Among 9 crystals that contain yttrium, which one has a band gap of 0.795 eV, within 0.100 eV? Calculations with PBEsol in VASP check one candidate at a time.

The table below gives the formation energy for each candidate. The values come from earlier calculations.

| candidate | structure | formation energy (eV/atom) |
|---|---|---|
| YNbO4 | C2/c | −3.30 |
| YTaO4 | I4_1/a | −3.35 |
| YNbNi2Sn2 | R3m | −0.57 |
| Lu2YScO6 | P4/mmm | −2.77 |
| LaYGa2O6 | P4/mmm | −2.67 |
| Y3InN | Pm-3m | −1.14 |
| Y2Sc3GaN6 | P3m1 | −1.64 |
| Ba4Y2ScSbSe10 | Cm | −1.72 |
| Y5Ru2 | C2/c | −0.30 |

Earlier results for crystals that contain yttrium show that a higher formation energy mostly goes with a smaller band gap. We use this to choose.

1. The first candidate is Y5Ru2. Its band gap comes out as 0.000 eV.
2. Below the target. The next candidate, Y3InN, has a lower formation energy of −1.14 eV/atom. It gives 0.000 eV.
3. The value is too low. A lower formation energy should help, so we try Ba4Y2ScSbSe10 (−1.72 eV/atom). It gives 0.903 eV.
4. A linear estimate from the last two results gives a formation energy of about −1.65 eV/atom. The closest remaining candidate is Y2Sc3GaN6 (−1.64 eV/atom). Its result is 0.195 eV.

Step back over the results. The rule and the values so far bound the formation energy from −1.72 eV/atom to −1.64 eV/atom. No untried candidate fits inside these bounds. Best value reached: 0.903 eV, for Ba4Y2ScSbSe10. Runs made in total: four runs.